The aim is to find, among 13 crystals that contain arsenic, a crystal whose shear modulus is 20.3 GPa to within 0.8 GPa. The shear modulus was computed with vdW-DF-cx in SIESTA 5.4.2, one candidate at a time. The table below gives the mean nearest-neighbour distance for each candidate, as obtained in earlier calculations.

<table>
<tr><th>candidate</th><th>mean nearest-neighbour distance (Å)</th></tr>
<tr><td>AlGa2As3 (I-4m2)</td><td>2.483</td></tr>
<tr><td>Al3SbAs2 (P3m1)</td><td>2.514</td></tr>
<tr><td>GaIn3Sb2As2 (R3m)</td><td>2.674</td></tr>
<tr><td>In2CdSiAs4 (I-42m)</td><td>2.496</td></tr>
<tr><td>Al2SbAs (P-4m2)</td><td>2.552</td></tr>
<tr><td>In2AsP (P-4m2)</td><td>2.605</td></tr>
<tr><td>InAs (rock salt)</td><td>2.854</td></tr>
<tr><td>NaLi2As (Heusler)</td><td>2.806</td></tr>
<tr><td>ScPdAs (half-Heusler)</td><td>2.639</td></tr>
<tr><td>RbSr3AsSe2 (P4/mmm)</td><td>3.075</td></tr>
<tr><td>Ga4AsN3 (P-43m)</td><td>2.077</td></tr>
<tr><td>GaAs (zinc blende)</td><td>2.485</td></tr>
<tr><td>InAs (zinc blende)</td><td>2.663</td></tr>
</table>

Earlier results for crystals that contain arsenic show that those with a larger mean nearest-neighbour distance mostly have a lower shear modulus. We use this to guide the choice of candidates.

The search begins with In2AsP. Its shear modulus is 26.8 GPa.

This is above the target, so we turned to GaIn3Sb2As2, whose mean nearest-neighbour distance of 2.674 Å is larger. Its result is 20.5 GPa.

That matches the target of 20.3 GPa, so this is the crystal sought, found after two runs.